### Finding the biaxial strain in the (001) plane that gives NaNiO2 (C2/m) a target density

We want to find the biaxial strain in the (001) plane that brings the density of NaNiO2 (C2/m) to 5.085 g/cm³, give or take 0.010 g/cm³, using r2SCAN in VASP. Runs can be done at -3.6, -2.4, -1.2 and 0 %, but not at any setting in between or beyond.

The search begins at -2.4 %, with a result of 5.006 g/cm³. Physics helps here: stretching a crystal usually lowers its density. As the current value is too low, we move to -3.6 %. The result is 5.089 g/cm³. This lies within the tolerance, and we stop here after two runs. For exactly 5.085 g/cm³, interpolation between the runs gives a setting of about -3.54 %.